This section describes a search among 11 crystals that contain gallium for a minimum direct gap of 2.436 eV, with a tolerance of 0.090 eV. Calculations are performed with LAK in VASP 6.6.1, one candidate at a time. Prior to these calculations, all structures were relaxed with r2SCAN.

Before the search, the mean atomic mass of each candidate is already available, as shown in the following table.

```
candidate	structure	mean atomic mass (u)
Ga3In2Sb5	Imm2	104.8
GaInSb2	Pmn2_1	107.0
ScGaO3	P6_3/mmc	32.5
GaIn3P4	P3m1	67.3
Al2GaBiAs2	I-4m2	80.4
Ga2SeS	Pmn2_1	62.6
Al5GaAs3P3	P3m1	43.5
GaInP2	Pmn2_1	61.6
Sc2Al2Ga2InN7	Imm2	35.4
GaCuSiO4	C2/m	32.2
GaInN2	P-6m2	53.1
```

Earlier results for crystals that contain gallium show that those with a higher mean atomic mass mostly have a smaller minimum direct gap. This is used to guide the choice of candidates. A first calculation is made for Al2GaBiAs2, yielding 0.945 eV. This result is below the target, so a crystal with a lower mean atomic mass is taken next: Al5GaAs3P3, whose mean atomic mass is 43.5 u. It gives 2.480 eV. This is within the tolerance around the target of 2.436 eV, so this crystal is the one sought. The search is ended after two runs.